Among 9 crystals that contain nitrogen, a crystal with a band gap of 0.57 eV, within 0.10 eV, was sought. The band gap was calculated for one candidate at a time with PBE in GPAW. Structural relaxation was carried out beforehand with LDA.

For all candidates, the mean atomic mass is already known and is given in the following table.

```
candidate   structure  mean atomic mass (u)
Cu2NCl             C2                  44.1
Zr2Hf4C3N3       C2/m                  81.2
Si3N4            P31c                  20.0
Nb3Ga3N8          P-6                  42.9
TaNO           P2_1/c                  70.3
Sc2VN3          P-3m1                  30.5
KNO3             Pmmn                  20.2
GaAlN2             Pm                  31.2
Y6ScGaN8         C2/m                  47.5
```

The choice of candidates relied on earlier results for crystals that contain nitrogen, in which the band gap is mostly smaller where the mean atomic mass is higher. Starting with KNO3, the band gap comes out as 3.09 eV. The result is too high. The next candidate, Y6ScGaN8, has a higher mean atomic mass (47.5 u) and gives 0.31 eV. A straight line through the last two results puts the target at a mean atomic mass of about 44.9 u. Of the remaining candidates, Cu2NCl (44.1 u) comes nearest and gives 0.00 eV. Against the rule of thumb, Cu2NCl lies further from the target. Other factors than the mean atomic mass evidently matter. The search continues. To raise the result, a candidate with a lower mean atomic mass was selected: Nb3Ga3N8, with 42.9 u. It gives 0.57 eV. This crystal is the one sought, and the search ends after four runs.